The goal is the share of In replaced by Al that brings the band gap of In2O3 (R-3c) to 1.67 eV, within 0.20 eV. We calculate with PBE in VASP 6.6.1. Runs exist only at the following settings: 0, 25, 50, 75 and 100 %.

A first run at 100 % returns 5.85 eV. A value that is too high at the outermost setting leaves only one direction open. The search therefore tries 50 % next and obtains 2.28 eV. We keep the direction and extend the step to 25 %, which returns 1.57 eV. The target, 1.67 eV, is reached within the tolerance, and the search stops.